# Density of HfMoN2 (Imm2) as a function of strain along [100] under uniaxial stress

The strain along [100] under uniaxial stress is sought at which the density of HfMoN2 (Imm2) comes to 11.332 g/cm³, to within 0.004 g/cm³. Runs use PET-OMat-S with UPET 0.3.1. The answer is limited to the computed settings, which are -1.5, -1, -0.5 and 0 %.

A first calculation at -0.5 % yields 11.363 g/cm³. The last result is too high. As stretching a crystal usually lowers its density, the next candidate is 0 %, whose run gives 11.333 g/cm³. This is within the tolerance of the target, and the search ends after two runs.